**Finding the right biaxial strain in the (0001) plane for the density of SrCd2As2 (P-3m1)**

In this part we want to find the biaxial strain in the (0001) plane at which the density of SrCd2As2 (P-3m1) reaches 6.13 g/cm³, within 0.02 g/cm³. To answer this we ran calculations with PBEsol in VASP. The runs were limited to -2.4, -1.2, 0, +1.2 and +2.4 %, so no other settings were available to us.

We started at -1.2 % and got 6.22 g/cm³. Our current value is too high. From physics we expect that stretching a crystal usually lowers its density. Following that, we chose +1.2 %, and it gave 6.03 g/cm³. A linear estimate based on the last two runs gives about -0.1 %. We ran 0 %, as close to that as possible, and obtained 6.12 g/cm³. We stopped here, since this result is within the tolerance. In total the search took three runs.